# Matching a target in-plane stress in LaSb2 (Cmce) by varying the biaxial strain in the (001) plane

For LaSb2 (Cmce), the aim is an in-plane stress of 1.4 GPa within 0.3 GPa. The biaxial strain in the (001) plane is varied, and each setting is calculated with PET-OMat-S in UPET. Only the settings -2.4, -1.2, +1.2 and +2.4 % were available for the runs.

Starting at -1.2 %, we obtain -1.4 GPa. With the value too low, the choice of the next setting follows from the fact that more stretching needs more tensile stress. Accordingly, +1.2 % is tried next, and it yields 1.3 GPa. This is within the tolerance of the target, so the search ends here.